## Search over pressure for a target lattice parameter b of CoNi2PdSi8 (Cm)

It is to be determined at which pressure the lattice parameter b of CoNi2PdSi8 (Cm) is 3.80 Å, with a tolerance of 0.01 Å. PBEsol calculations in SIESTA are used for this. For this question, results can be obtained at 0, 1.5, 3 and 6 GPa only.

A first run was made at 0 GPa, giving 3.84 Å. The value obtained so far is too high. Since pressure usually shortens the lattice parameters, the next run is made with 1.5 GPa, which gives 3.83 Å. A linear estimate from the last two runs places the target near 6.0 GPa. The closest available setting is 6 GPa, where 3.79 Å was obtained. The tolerance is met, so the search is ended here.